### Zn5Te2S3 (C2): finding the thickness of a film with (100) faces that gives the wanted band gap

Here we look for a thickness of a film with (100) faces that brings the band gap of Zn5Te2S3 (C2) to 1.257 eV. The tolerance is 0.030 eV. The runs use PBEsol in the unnamed code. Pick from 4.5, 8.9, 13.4 and 17.8 Å. Those are the only settings we can run.

The first try is at 13.4 Å, and it gives 1.197 eV. We are below the target, but one run gives no direction. The second run, at 8.9 Å, gives 1.272 eV. Good, that is within the tolerance. No more runs are needed.